The question is at which thickness of a film with (100) faces the electron affinity of GaAlN2 (P-4m2) comes to 3.42 eV, within 0.02 eV. It was answered by calculations with r2SCAN+D3(BJ) using the unnamed plane-wave code. No settings other than 4.7, 7.9, 11 and 14.1 Å can be used in the calculations.

At 4.7 Å, the first calculation yielded 3.73 eV. With the first run placed at the end of the range and its value found to be too high, the settings on one side were excluded. The calculation at 11 Å followed and gave 3.32 eV.

The results at 4.7 Å and 11 Å bracket the target. At 7.9 Å, between them, 3.42 eV was obtained. With this, the target was reached to within the tolerance after three runs in total.